The aim is to find which of 11 films that contain silicon has a work function of 5.6 eV within 0.1 eV. Calculations with PBEsol in the unnamed code treat the candidates one after the other. The table below gives the mean nearest-neighbour distance of every candidate from earlier calculations.

| candidate | crystal structure | film | mean nearest-neighbour distance (Å) |
|---|---|---|---|
| TiNiSi(100) | Pnma | 6.1 Å | 2.33 |
| NbWSi2C4(11-20) | P3m1 | 7.8 Å | 1.90 |
| Si5C3(11-20) | P3m1 | 4.8 Å | 1.82 |
| Ti2Si3Ge(100) | C2 | 4.2 Å | 2.46 |
| MgGa2SiN4(100) | I-42m | 4.5 Å | 1.81 |
| Ti2MoSi6(001) | C222 | 6.5 Å | 2.55 |
| ThRhSi3(100) | I4mm | 8.5 Å | 2.49 |
| Ta2NbSi3C6(11-20) | – | 10 Å, Nb at the surface | 1.91 |
| W2MoSiGe5(001) | C2 | 13.5 Å | 2.53 |
| Ru2Si(100) | Pnma | 7.9 Å | 2.43 |
| CoNiSi2(010) | Pmc2_1 | 5.7 Å | 2.21 |

The choice of candidates follows a trend seen in earlier results for films that contain silicon. In these, a larger mean nearest-neighbour distance usually comes with a smaller work function. The search begins with W2MoSiGe5(001), which yields 4.4 eV. Since the result is too low, the next candidate has a smaller mean nearest-neighbour distance. Si5C3(11-20) (1.82 Å) gives 4.6 eV. To bring the value up, we move to MgGa2SiN4(100), which has a smaller mean nearest-neighbour distance (1.81 Å). Its result is 5.7 eV. The crystal thus meets the target of 5.6 eV, and no further candidate is needed.